**Finding a crystal with a chosen mean nearest-neighbour distance among crystals of space group R3m**

Consider 9 crystals of space group R3m. Using GFN1-xTB in tblite, we calculate the mean nearest-neighbour distance candidate by candidate until one reaches 2.4278 Å within 0.0100 Å.

Before any calculation, the mean atomic mass of all candidates is known. It is listed below.

| candidate | mean atomic mass (u) |
|---|---|
| Al3Ga2As2P3 | 46.3 |
| Ga2In5SbAs6 | 91.8 |
| In4BAs2P3 | 71.3 |
| Ga3In4AsN6 | 59.1 |
| B5P2N3 | 15.8 |
| NbMoS4 | 52.8 |
| In3BAs4 | 81.9 |
| AlInAs2 | 72.9 |
| Al2GaInBAs5 | 62.4 |

To guide the choice, we use what earlier results for crystals of space group R3m show, namely that a higher mean atomic mass usually comes with a larger mean nearest-neighbour distance.

Beginning with Al2GaInBAs5, we find 2.3319 Å. We are below the target and therefore move to a higher mean atomic mass. For In4BAs2P3, at 71.3 u, we find 2.4280 Å. The result meets the condition, so this is the crystal sought, found after two runs.